For HfWO5 (Pm), we looked for the biaxial strain in the (100) plane at which the in-plane stress was 2.23 GPa, give or take 0.20 GPa. We ran SevenNet-0 in SevenNet at one setting after another. We could only run calculations at -1.5, -0.75, +0.75 and +1.5 %, so we limited the search to these settings.

The first run, at +0.75 %, gave 1.45 GPa. We were too low at this stage. Since more stretching needs more tensile stress, we moved to +1.5 %, on the side that should correct this. That run gave 2.68 GPa. The search finished with no match. Between the neighbouring settings +0.75 % and +1.5 % the result passed through the target of 2.23 GPa, but neither run came within the tolerance. The closer of the two was +1.5 %, which gave 2.68 GPa. A straight line through both results reached the target at about +1.23 %.